Search across 14 crystals of space group R3. Target density: 5.3 g/cm³ ± 0.1 g/cm³. Each candidate is run with LDA in SIESTA 5.4.2. Mean atomic mass is already known for all candidates:

```
candidate    mean atomic mass (u)
ScAlIn2O6                    39.8
Co3PdSi4                     49.4
ZrHfTiSe6                    87.9
InBN2                        38.4
Ti2Al9NiPt3                  65.5
NaNb2AgO6                    41.3
Y3ScO6                       40.8
Li7NbO6                      17.0
Ga3In3WO12                   48.9
Mg2SiGeO6                    24.5
YGa2InO6                     43.9
Co6NiPtSi8                   52.0
TiRuBi2O6                    66.3
MgHf2ZnO6                    54.3
```

The choice follows a trend seen before in crystals of space group R3. A higher mean atomic mass there mostly means a higher density.

1. The first crystal calculated is Co6NiPtSi8, with a density of 8.0 g/cm³.
2. Result too high. Next candidate Mg2SiGeO6, mean atomic mass 24.5 u, lower than before. Result 4.5 g/cm³.
3. Straight-line estimate for mean atomic mass: 30.8 u. Of the remaining crystals, InBN2 (38.4 u) comes closest. Result 5.3 g/cm³.

The result is close enough to 5.3 g/cm³, so this crystal is the one. Search finished.